We want the biaxial strain in the (100) plane at which Cr2Hg4As3I3 (Pm) has a mean nearest-neighbour distance of 2.5692 Å, to within 0.0004 Å. To find it we run PBEsol in VASP at several settings. Only -1.5, -0.75, 0, +0.75 and +1.5 % are available as settings for a run.

Starting point: 0 %, which gives 2.5712 Å. Our last value was too high, and since stretching a crystal usually moves its atoms apart, we know where to look next. The run at -1.5 % gives 2.5678 Å.

A straight line through the last two runs reaches the target at about -0.88 %. The nearest setting we can use is -0.75 %, and it gives 2.5694 Å. The result lies within the tolerance, and we stop the search at this point.